The task is to find the pressure at which SrSnO3 (cubic perovskite) has a band gap of 1.605 eV, to within 0.030 eV. The band gap is calculated with LDA in PySCF. Before these calculations, the structures had been relaxed with r2SCAN. Runs are possible at 0, 2.5, 5 and 10 GPa and at no other setting.

The search begins with a run at 0 GPa, which gives 0.902 eV. Next comes 2.5 GPa, which gives 1.085 eV. It is chosen because the first run, made at the extreme setting, gave a value that was too low, so only settings on the opposite side are left to try.

The linear estimate from the last two runs is about 9.6 GPa. The closest setting we can use is 10 GPa, and there the result is 1.587 eV. This meets the target of 1.605 eV within the tolerance, and the search ends.